The question here is which of 11 crystals of space group Imma has a volume per atom of 24.74 Å³, within 0.50 Å³. The volume per atom is calculated one candidate at a time with r2SCAN in the unnamed plane-wave code.

To guide the choice, the table below gives the known mean atomic mass of every candidate.

```
candidate  mean atomic mass (u)
Si2Sn                     58.29
RbNbWO6                   50.91
CsNbWO6                   56.18
BaHfTi2O7                 47.60
NaNbWO6                   43.97
MgSnO2                    43.75
YAlO3                     32.78
HfSnTe4                  134.60
LuYZr2O7                  50.76
Sn3PbSeS3                 92.31
KNbWO6                    45.76
```

The choice of candidates is guided by earlier results for crystals of space group Imma, in which a higher mean atomic mass mostly came with a larger volume per atom. The search begins with NaNbWO6. Its calculated volume per atom is 15.44 Å³. To bring the value up, we go to a higher mean atomic mass. The candidate Si2Sn, at 58.29 u, gives 24.51 Å³. This crystal is the one sought, and the search ends with two runs in total.